This section determines the strain along [0001] under uniaxial stress that gives MgZnO2 (R-3m) a minimum direct gap of 2.609 eV, within 0.020 eV, from PBE calculations in VASP. The available settings are limited to 0, +1.5, +3 and +4.5 %.

The search begins at 0 %, which gives 2.716 eV. Since the first run starts from the edge of the range and gives too high a value, the search can only move one way. The run with +3 % follows and gives 2.502 eV. A straight line through the last two runs reaches the target at about +1.5 %. The nearest available setting is +1.5 %, which gives 2.614 eV. This satisfies the tolerance, and the search concludes.

The following table collects every run from this section, in the order of execution.

| strain (%) | minimum direct gap (eV) |
|---|---|
| 0 | 2.716 |
| 3 | 2.502 |
| 1.5 | 2.614 |